### Controlling the density of states near the Fermi level of HfRh3Ir3As4 (Amm2) through the share of Rh replaced by Co

The aim was to find the share of Rh replaced by Co at which the density of states near the Fermi level of HfRh3Ir3As4 (Amm2) reached 0.522 states/eV per atom within 0.005 states/eV per atom. This was determined from r2SCAN calculations in VASP. Structural relaxation had been carried out beforehand with PBE, and those structures were used without change. The grid of settings comprised 0, 33.3, 66.7 and 100 % only.

At 100 %, the initial calculation yielded 0.577 states/eV per atom. A value that was too high came from the first run, which used an extreme setting. The remaining settings all lay on one side, so 33.3 % was taken next, with a result of 0.524 states/eV per atom. This lay close enough to the target of 0.522 states/eV per atom, and the search stopped after two runs.